**Reaching a target maximum zone-centre phonon frequency without LO shift in SiC (P6_3mc) by adjusting the strain along [11-20] under uniaxial stress**

We want to find the strain along [11-20] under uniaxial stress at which SiC (P6_3mc) has a maximum zone-centre phonon frequency without LO shift of 910.13 cm⁻¹, give or take 0.80 cm⁻¹. To find it, we run PBEsol calculations in GPAW. The available settings are limited to -2, -1, 0, +1 and +2 %.

At 0 %, the first calculation yields 908.15 cm⁻¹.

The result falls short of the target, but one point alone gives no direction. A second run at -1 % yields 912.22 cm⁻¹. Here the search finds no suitable setting. Neighbours -1 % and 0 % give results on either side of 910.13 cm⁻¹, and both are outside the tolerance. The best we can do is 0 %, at 908.15 cm⁻¹. Interpolating in a straight line between the two results, the target would be reached at about -0.5 %.